At which share of Sn replaced by Si does the transverse speed of sound of YMn6Ge2Sn4 (P6/mmm) come to 3.12 km/s, within 0.03 km/s? This question is addressed by MACE-MPA-0 calculations performed with MACE. The settings considered here are limited to 25, 50, 75 and 100 %.

An initial run at 100 % yields 3.61 km/s. The starting setting lay at the end of the available range and produced a value that was too high. Only settings on one side are thus admissible, and 75 %, tested next, gives 3.41 km/s.

A linear estimate from the two latest runs gives approximately 39 %. Running at the nearest available setting, 50 %, yields 3.31 km/s. The last two runs, joined by a straight line, indicate a setting of about 3 %. The nearest available choice is 25 %, returning 3.10 km/s. Agreement with 3.12 km/s is thus achieved within the tolerance, concluding the search after four runs.